Finding the pressure that gives Al2InAs2P (I-4m2) a chosen mean nearest-neighbour distance

At which pressure does the mean nearest-neighbour distance of Al2InAs2P (I-4m2) reach 2.4686 Å, within 0.0010 Å? We answer this with calculations using SevenNet-0 in SevenNet 0.13.0. The available settings are 0, 0.5, 1 and 2 GPa. Values between them cannot be run.

Starting at 0 GPa, the calculation gives 2.4750 Å. At this point the result is too high. It is known that pressure usually brings the atoms closer together. Applying this, the next setting is 1 GPa, and the run gives 2.4630 Å. The linear estimate from the last two runs is about 0.53 GPa. At 0.5 GPa, the nearest available setting, the result is 2.4689 Å. This result is within the tolerance, and the search ends after three runs.

The table below lists all runs described above, in the order in which they were made.

| pressure (GPa) | mean nearest-neighbour distance (Å) |
|---|---|
| 0 | 2.4750 |
| 1 | 2.4630 |
| 0.5 | 2.4689 |